**Which of the sheets that contain chlorine has the wanted electron affinity**

To find a crystal with an electron affinity of 2.8 eV, within 0.1 eV, among 10 sheets that contain chlorine, we calculate the electron affinity of the candidates one by one, with LDA in GPAW. Before these calculations, the structures had been relaxed with a different method, PBE+D3(BJ). Earlier calculations give the band gap of each candidate, as listed below.

```
candidate                     form  band gap (eV)
InAgCl4                   2 layers           1.72
TiCdCl6               single layer           1.92
CdCl2      turned 180°, Cl over Cd           3.54
LiGaCl4                   2 layers           3.04
ZnCd2Cl6                  2 layers           3.66
AlAgCl4                   3 layers           2.69
BiClO                     2 layers           2.45
MgCl2                     3 layers           5.45
ZrTiN2Cl2             single layer           1.13
TiNiCl6                   2 layers           1.01
```

Earlier results for sheets that contain chlorine show that those with a larger band gap mostly have a smaller electron affinity, and this guides the choice.

First we calculate CdCl2 and obtain 4.7 eV. The result exceeds the target. Next comes MgCl2, with a larger band gap of 5.45 eV, and it gives 2.8 eV. This is the crystal we were looking for, and the search ends here.